### Searching crystals that contain vanadium for a crystal with the wanted net spin moment per atom

You want to know which of 10 crystals that contain vanadium comes to a net spin moment per atom of 0.82 μB, give or take 0.03 μB. I work through them one at a time with r2SCAN in VASP. The structures come from an earlier relaxation with PBEsol, not with the method used here.

The table below lists the density of states near the Fermi level of each candidate from earlier calculations.

<table>
<tr><th>candidate</th><th>DOS within 0.2 eV of the Fermi level (states/eV per atom)</th></tr>
<tr><td>V2SnPbO6 (Fm-3m)</td><td>0.307</td></tr>
<tr><td>Ba2VBiO6 (P4/mmm)</td><td>0.152</td></tr>
<tr><td>VCrN2 (P4/mmm)</td><td>0.863</td></tr>
<tr><td>ZrVTe8 (P422)</td><td>0.225</td></tr>
<tr><td>VPb3 (Pm-3n)</td><td>0.613</td></tr>
<tr><td>VCo2Ge (Heusler)</td><td>0.689</td></tr>
<tr><td>VSi3 (Pm-3n)</td><td>0.441</td></tr>
<tr><td>Sr2VReO6 (Fm-3m)</td><td>0.410</td></tr>
<tr><td>La2VAlO6 (P4/mmm)</td><td>0.196</td></tr>
<tr><td>NbVO4 (I-4m2)</td><td>0.276</td></tr>
</table>

I let earlier results for crystals that contain vanadium guide the choice. In those, the net spin moment per atom is mostly larger where the density of states near the Fermi level is higher.

For VSi3, the first candidate, the net spin moment per atom comes out at 0.35 μB.

That is too low, so I take a crystal with a higher density of states near the Fermi level next: VCrN2, whose density of states near the Fermi level is 0.863 states/eV per atom. It gives 0.85 μB.

This lies within the tolerance, so the search ends with this crystal after two runs.